We look for a crystal among 14 crystals that contain sulfur whose band gap is 3.4 eV, to within 0.1 eV. Candidates are calculated one by one with HSE06 in Quantum ESPRESSO 7.5. All crystal structures were first relaxed with PBEsol, and the calculations were then done on those structures. The following table lists the known mean atomic mass of each candidate.

```
candidate      structure  mean atomic mass (u)
ZnCu2SiS4            I-4                    44
K2CdSiS4           I-42m                    43
ZnAu2SiS4            I-4                    77
BeHgS2             P-4m2                    68
MgHgS2             P-4m2                    72
CdAg2SiS4          I-42m                    61
NaYS2               R-3m                    44
NaS             P6_3/mmc                    28
ZnS             wurtzite                    49
Li2CdSiS4          I-42m                    35
KS              P6_3/mmc                    36
Na2S        antifluorite                    26
K3NaH4S4              P1                    23
CsRbSI3Br3           R3m                    97
```

For crystals that contain sulfur, earlier results suggest that a higher mean atomic mass usually comes with a smaller band gap, and the search follows this.

Starting with ZnAu2SiS4, we obtain 1.6 eV.

Too low. Moving to a lower mean atomic mass, the search takes Na2S, at 26 u, which returns 3.5 eV.

So this is the crystal that was looked for, and no further candidates need to be checked.